Which of the crystals of three elements has the wanted effective electron mass

We want to find, among 10 crystals of three elements, a crystal whose effective electron mass is 0.325 mₑ, allowing 0.030 mₑ. The effective electron mass is calculated for one candidate after another with rVV10 in the unnamed code.

The following table lists the minimum direct gap for each candidate, taken from earlier calculations.

| candidate | structure | minimum direct gap (eV) |
|---|---|---|
| SnPb2I6 | P-3m1 | 1.8 |
| LiC2N3 | Cmcm | 4.0 |
| ZnPb2F6 | I4/mmm | 4.0 |
| H3CF | P2_1/c | 6.8 |
| BiTeBr | Pnma | 1.2 |
| SnPb5O6 | Pm | 1.6 |
| AlBN2 | Pmm2 | 2.7 |
| CuC2N3 | Cmcm | 2.3 |
| Ge2SeS | Amm2 | 0.9 |
| NbBr3O | C2/m | 1.5 |

Among crystals of three elements, a larger minimum direct gap has mostly gone with a larger effective electron mass in earlier results. We use this to decide which candidate to try.

The search begins with CuC2N3, whose effective electron mass turns out to be 0.378 mₑ. Since the value is too high, we pick a candidate with a smaller minimum direct gap. That is SnPb2I6, at 1.8 eV, which yields 0.309 mₑ. So this is the crystal in question, and no further candidates need to be checked.